**On the biaxial strain in its plane required for a target mean nearest-neighbour distance in PtSeS (single layer)**

At which biaxial strain in its plane the mean nearest-neighbour distance of PtSeS (single layer) reaches 2.4478 Å, within 0.0010 Å, is determined below by a series of PBE calculations in Quantum ESPRESSO. The available runs are restricted to the settings 0, +1, +2 and +3 %.

The search starts at +3 %, where the result is 2.4634 Å.

As the current value is too high and stretching a crystal usually moves its atoms apart, the search moves to +2 %. The result there is 2.4553 Å.

A straight line through the last two runs reaches the target at about +1.1 %. The nearest available setting is +1 %, which gives 2.4476 Å.

This meets the target within the tolerance, and the search is concluded.